For SnSeS (P-3m1), the question is which biaxial strain in the (0001) plane brings the mean nearest-neighbour distance to 2.625 Å, within 0.001 Å. Runs with PBE+D3(BJ) in the unnamed code settle it. Only a discrete set of settings can be examined here, namely -2.4, -1.6, -0.8 and 0 %.

The first run, at 0 %, gives 2.642 Å. It helps here to recall that stretching a crystal usually moves its atoms apart. The value obtained so far is too high, so the next run uses -0.8 %, on the side this indicates, and yields 2.633 Å.

A linear estimate from the last two runs places the target near -1.51 %. We take the nearest available setting, -1.6 %, and obtain 2.625 Å. That is within the tolerance, and the search stops here.